## MoSeS (single layer): locating the strain along the line at right angles to a shortest lattice vector under uniaxial stress that yields a chosen minimum direct gap

For MoSeS (single layer), the strain along the line at right angles to a shortest lattice vector under uniaxial stress is sought at which the minimum direct gap equals 1.771 eV to within 0.007 eV. The minimum direct gap is calculated with PBEsol using PySCF. The accessible settings are limited to -1.5, -0.75, 0, +0.75 and +1.5 %, and the answer is therefore confined to these values.

Starting at 0 %, the calculation yielded 1.735 eV.

As the value is too low and the direction is not yet known, a second point was calculated at +0.75 %. The result was 1.702 eV.

According to a linear estimate based on the last two runs, the target lies at about -0.82 %. The nearest possible setting is -0.75 %, and it gave 1.770 eV.

The result agrees with the target of 1.771 eV within the tolerance, so no further runs are needed. The search took three runs.